Sought: the pressure at which In6Te7 (P2_1/m) has a density of 6.70 g/cm³, within 0.04 g/cm³. Calculated with PBEsol in VASP 6.6.1. No settings other than 0, 2, 4 and 6 GPa are available for runs.

Starting at 4 GPa gives 7.36 g/cm³.

So far the result is too high, and because pressure raises the density, the search moves to 0 GPa: 6.70 g/cm³. This is within the tolerance. The search is complete after two runs.